The question here is which of 8 crystals of three elements has an effective hole mass of 0.18 mₑ, to within 0.02 mₑ. I calculated the effective hole mass of the candidates one after another with vdW-DF3-opt1, using Quantum ESPRESSO 7.5. All calculations start from structures that I relaxed previously with HSE06. Table 1 lists the band gap of each candidate, taken from earlier calculations.

\begin{tabular}{lr}
\hline
candidate & band gap (eV) \\
\hline
MgCdSe2 (P-4m2) & 1.376 \\
MgTiO3 (R3c) & 3.590 \\
SiC3N4 (Pm) & 1.516 \\
MgCd4Te5 (R3m) & 0.743 \\
MgCd3Se4 (P-43m) & 0.918 \\
Si3CN4 (Pm) & 0.969 \\
Mg3CdSe4 (P-43m) & 1.914 \\
SiCN2 (Pmn2\_1) & 1.586 \\
\hline
\end{tabular}

Earlier results for crystals of three elements show that those with a larger band gap mostly have a larger effective hole mass. I used this trend to guide the choice of candidates. The first candidate was SiCN2, for which I obtained an effective hole mass of 0.57 mₑ. With the result too high, I selected Si3CN4, which has a smaller band gap of 0.969 eV. It yielded 0.60 mₑ. With Si3CN4, the value went the wrong way, despite the rule of thumb. I conclude that the band gap is not all that counts, and I continued with the remaining candidates. With the result too high, I selected MgCd4Te5, which has a smaller band gap of 0.743 eV. It yielded 0.18 mₑ. This matches the target of 0.18 mₑ within the tolerance, so the search ended here after three runs.